Using UPET 0.3.1 with PET-OMAD-S, the Debye temperature is calculated for one of 10 crystals of two elements after another, until one comes within 9 K of 436 K.

The table below lists the mean nearest-neighbour distance of each candidate, taken from earlier calculations.

```
candidate           mean nearest-neighbour distance (Å)
CrMo (CsCl type)                                 2.5842
ZnPd (P4/mmm)                                    2.6256
OsRe (Pmma)                                      2.6927
Si7Ge (P-43m)                                    2.3591
GaMo3 (Pm-3n)                                    2.5277
CuAu (P4/mmm)                                    2.6779
InCu3 (Cu3Au type)                               2.6819
WO3 (ReO3 type)                                  1.9029
PtW (Pmma)                                       2.7306
SrSi2 (CdI2 type)                                2.6420
```

In earlier results for crystals of two elements, the ones with a larger mean nearest-neighbour distance mostly had a lower Debye temperature. This serves as a guide for the search.

The search starts with ZnPd, which gives 331 K. The value falls short, so the search turns to Si7Ge, whose mean nearest-neighbour distance is smaller at 2.3591 Å. Its result is 514 K. The last two results, joined by a straight line, suggest a mean nearest-neighbour distance of about 2.4727 Å. Next is therefore GaMo3, at 2.5277 Å, the nearest remaining candidate, giving 471 K. Too high. Moving to a larger mean nearest-neighbour distance, the next choice is CrMo (2.5842 Å), which yields 442 K. The result falls within the tolerance, so this crystal is the answer and no more candidates need checking.